**Finding the thickness of a film with (101) faces that gives BeO (P4_2/mnm) a chosen minimum direct gap**

r2SCAN+D3(BJ) calculations in the unnamed plane-wave code are used to find the thickness of a film with (101) faces at which the minimum direct gap of BeO (P4_2/mnm) equals 6.248 eV to within 0.010 eV. Runs are available at 4.6, 7, 9.3 and 11.6 Å and at no other settings.

The first run, at 4.6 Å, gives 5.996 eV. With the starting setting at the edge of what is available and its result below the target, the search can only proceed in one direction. It moves to 7 Å, where the calculation returns 6.164 eV.

The last step did not go far enough, although its direction was right. A run further along, at 9.3 Å, yields 6.246 eV. This is within the tolerance, so the search is complete.